Here we search among 11 crystals of space group P-62m that contain silicon for a crystal with a density of states near the Fermi level of 0.632 states/eV per atom, give or take 0.020 states/eV per atom. Each candidate is calculated separately with r2SCAN in VASP 6.6.1. The structures used here were not relaxed with the same method but had been relaxed beforehand with PBE.

Before calculating anything, we collect the known mean atomic mass of every candidate in a table.

| candidate | mean atomic mass (u) |
|---|---|
| TiCoSi | 45 |
| Pt6Si2Ge | 144 |
| NbReSi | 102 |
| Hf3Co3Si2Ge | 93 |
| Au6Si2B | 139 |
| Ti3Co3Si2Ge | 50 |
| CoMoSi | 61 |
| Pd6Si2Ge | 85 |
| Ni6Si2B | 47 |
| Ni6Si2Ge | 53 |
| ZrRuSi | 73 |

We can let earlier results guide the search. Among crystals of space group P-62m that contain silicon, those with a higher mean atomic mass have mostly shown a lower density of states near the Fermi level.

The first candidate is Ti3Co3Si2Ge, and the calculation gives a density of states near the Fermi level of 0.708 states/eV per atom. The result is too high. Following our rule, we turn to CoMoSi, which has a higher mean atomic mass of 61 u, and obtain 0.933 states/eV per atom. For CoMoSi the rule of thumb fails, since the value moved away from the target. We keep in mind that the mean atomic mass is not all that counts and continue. To bring the value down toward the target, we pick a crystal with a higher mean atomic mass, namely NbReSi with 102 u. It yields 0.643 states/eV per atom. Since this result falls within the tolerance, we have found the crystal that matches 0.632 states/eV per atom, after three runs.